The task is to find, among 11 films that contain phosphorus, one with an electron affinity of 4.562 eV (within 0.050 eV). Candidates are calculated one by one using WC in SIESTA. Before the calculations, each structure was relaxed with PBE.

Here is the band gap of each candidate, from earlier calculations.

```json
[
  {"candidate": "VPO4(100)", "crystal structure": "I-4", "film": "10.5 Å", "band gap (eV)": 0.41},
  {"candidate": "AlGaInP3(010)", "crystal structure": "Cm", "film": "6.0 Å", "band gap (eV)": 0.61},
  {"candidate": "Al2In3As2P3(11-20)", "crystal structure": "R3m", "film": "8.3 Å", "band gap (eV)": 1.32},
  {"candidate": "GaAlP2(11-20)", "crystal structure": "R3m", "film": "9.7 Å", "band gap (eV)": 0.95},
  {"candidate": "In6Sb3AsP2(10-10)", "crystal structure": "P31m", "film": "13.4 Å", "band gap (eV)": 0.47},
  {"candidate": "GaBP2(11-20)", "crystal structure": "P3m1", "film": "3.5 Å", "band gap (eV)": 1.23},
  {"candidate": "Al2Ga2AsP3(010)", "crystal structure": "Cm", "film": "5.9 Å", "band gap (eV)": 1.06},
  {"candidate": "In5As2P3(100)", "crystal structure": "I-4m2", "film": "4.3 Å", "band gap (eV)": 1.64},
  {"candidate": "AlP(110)", "crystal structure": "zinc blende", "film": "13.6 Å", "band gap (eV)": 0.96},
  {"candidate": "Bi4PClO4(010)", "crystal structure": "C2/m", "film": "3.9 Å", "band gap (eV)": 1.12},
  {"candidate": "In2SbP(11-20)", "crystal structure": "P3m1", "film": "6.7 Å", "band gap (eV)": 0.72}
]
```

Earlier results for films that contain phosphorus show that those with a larger band gap mostly have a smaller electron affinity. We use this to choose the next candidate. First up is Al2Ga2AsP3(010), with an electron affinity of 4.449 eV. Since the result is too low, we turn to AlP(110), which has a smaller band gap (0.96 eV). It gives 4.553 eV. That fits the target of 4.562 eV. The crystal is found after two runs.